At which strain along [010] under uniaxial stress does the volume per atom of KPTeH2O3 (Cm) come to 16.663 Å³, within 0.010 Å³? The search answers this with PET-MAD-S 1.6 calculations in UPET 0.3.1. Calculations are available only at -1.2, 0, +1.2 and +2.4 %.

The search starts at +2.4 %. The result is 16.850 Å³.

A result that is too high calls for a change of setting. The change is chosen because stretching a crystal usually gives it more volume. 0 % is taken next. It yields 16.689 Å³.

The direction is right, the step too short. The next setting is −1.2 %. It yields 16.615 Å³.

Settings −1.2 % and 0 % are neighbours. One result lies above 16.663 Å³, the other below it. Both are outside the tolerance. The closer result belongs to 0 % and is 16.689 Å³. A linear estimate places the target at about −0.4 %.

All runs are collected in the following table. They appear in the order in which they were carried out.

```
strain (%),volume per atom (Å³)
2.4,16.850
0,16.689
-1.2,16.615
```